Question: at which share of S replaced by Se does the mean nearest-neighbour distance of HfS2 (CdI2 type) reach 2.57 Å, within 0.01 Å? Calculations with LDA in SIESTA answer it. Runs are available only at 0, 25, 50, 75 and 100 %.

The search starts at 50 %. The result is 2.55 Å. This is below the target. To find the direction, a second run is made at 100 %. It gives 2.64 Å. The results at 50 % and 100 % bracket the target. The next run is at 75 %, which lies between. Result: 2.57 Å. This is within the tolerance. The search ends.

The runs above are collected in the following table, oldest first.

| share replaced (%) | mean nearest-neighbour distance (Å) |
|---|---|
| 50 | 2.55 |
| 100 | 2.64 |
| 75 | 2.57 |